We determine the pressure for which the lattice parameter b of MgCdHF3 (Cmcm) comes to 6.185 Å, within 0.020 Å, by a sequence of calculations with PBEsol in SIESTA. At settings other than 0, 3, 6, 9 and 12 GPa, no runs could be done.

Starting at 0 GPa, one obtains 6.469 Å. It is known that pressure usually shortens the lattice parameters. With the current value too high, the search therefore moves to 3 GPa, where the result is 6.356 Å. Since the result moved toward the target without reaching it, the next run is made further on, at 6 GPa. It yields 6.263 Å. A linear estimate from the last two results places the target near 8.5 GPa. The run is made at 9 GPa, the closest available setting, and yields 6.183 Å. The result therefore agrees with the target of 6.185 Å within the tolerance, and no further run is needed.